The search covers 8 crystals of space group P3m1, with a target band gap of 1.244 eV and a tolerance of 0.050 eV. The band gap of one candidate at a time is calculated with HSE03 in VASP. All structures were relaxed with PBE before these calculations.

Known values of mean atomic mass for all candidates are given below.

| candidate | mean atomic mass (u) |
|---|---|
| In3AsP2 | 80 |
| Ga3AsP2 | 58 |
| AlIn3Sb4 | 107 |
| AlIn3P4 | 62 |
| AlIn3N4 | 53 |
| Ga2InSbAs2 | 88 |
| Ti2Si3C5 | 24 |
| AlIn3As4 | 84 |

Earlier results for crystals of space group P3m1 show that a higher mean atomic mass mostly comes with a smaller band gap. This trend guides the choice of candidates.

First, Ga3AsP2 is calculated. Its band gap is 1.687 eV. With the result too high, the search turns to a higher mean atomic mass. AlIn3As4, with 84 u, gives 0.457 eV. Drawing a straight line through the two latest results gives a mean atomic mass of roughly 67 u. Among the candidates left, AlIn3P4 (62 u) is closest and gives 1.557 eV. The result is too high. The next candidate, In3AsP2, has a higher mean atomic mass (80 u) and gives 0.580 eV. The search ends without a match. From the results so far and the rule that guided the search, the wanted crystal should have a mean atomic mass between 62 u and 80 u, but none of the untried candidates lies in that interval. The closest result was that of AlIn3P4, at 1.557 eV.